To settle which biaxial strain in the (001) plane yields a minimum direct gap of 0.881 eV for Ge3Sn5O8 (Imm2), within 0.010 eV, a series of r2SCAN+rVV10 calculations was run in VASP. Because runs can only be performed at 0, +0.75, +1.5 and +2.25 %, the question comes down to choosing among these settings.

The search begins at 0 %, where the result is 0.676 eV. Since the opening run was already at an extreme setting and fell short, the search could only move in one direction from there. It turned next to +0.75 %, which yields 0.775 eV. Fitting a straight line to the last two points puts the target near +1.55 %. At +1.5 %, the nearest setting available, the result is 0.875 eV. With that, the target of 0.881 eV is met within the tolerance, and three runs turned out to be enough.